We searched for the biaxial strain in the (0001) plane that brings the mean nearest-neighbour distance of Sc3GaN4 (R-3m) to 2.2104 Å within 0.0020 Å, using PBE in SIESTA. Runs are available only at -3.6, -2.4, -1.2 and 0 %.

First result: 2.2253 Å, at 0 %.

−1.2 % is run next, because the value is too high and stretching a crystal usually moves its atoms apart. It gives 2.2109 Å.

With 2.2109 Å at −1.2 %, the target of 2.2104 Å is met after two runs.